**Selecting among crystals that contain aluminium by minimum direct gap**

Calculations with LDA in GPAW 26.7.0 are used to search 12 crystals that contain aluminium for one with a minimum direct gap of 1.34 eV, within 0.10 eV. Only one candidate is calculated at a time. Before the values were computed, the structures were relaxed with r2SCAN. For all candidates, the mean atomic mass is known in advance. The values are as follows.

| candidate | structure | mean atomic mass (u) |
|---|---|---|
| AlBN2 | Pca2_1 | 16.45 |
| AlInO3 | R-3 | 37.96 |
| LuYAl2O6 | P2_1/c | 41.38 |
| YAl2GaO6 | R3 | 30.86 |
| AlGa2InP4 | Cm | 50.64 |
| Al6SbAs2P3 | Cm | 43.87 |
| AlB3P2N2 | P3m1 | 18.67 |
| Sc3AlB2N6 | Cm | 22.29 |
| AlGaInP3 | Imm2 | 50.74 |
| Al3BN4 | Cm | 18.47 |
| InAlN2 | P-6m2 | 42.45 |
| Al2Sn2O7 | C2/m | 36.67 |

Earlier results for crystals that contain aluminium show a tendency for a higher mean atomic mass to go with a smaller minimum direct gap, and this tendency guides the search.

The search is begun with AlGa2InP4, for which 0.99 eV is obtained. As the result is too low, InAlN2 is taken next, its mean atomic mass of 42.45 u being lower. The calculation gives 1.36 eV. This crystal meets the target within the tolerance, and no further candidates are examined after two runs.